We search for the biaxial strain in the (001) plane that brings the volume per atom of Al4GaP5 (I-4m2) to 20.630 Å³. The tolerance is 0.020 Å³. All runs use AM05 in SIESTA. The runs are limited to -1, -0.5, 0, +0.5 and +1 %.

First run: at +0.5 %, the value is 20.747 Å³. The value so far is too high. We know that stretching a crystal usually gives it more volume. This points to 0 % as the next setting. It gives 20.642 Å³. This result meets the target. The search stops after two runs.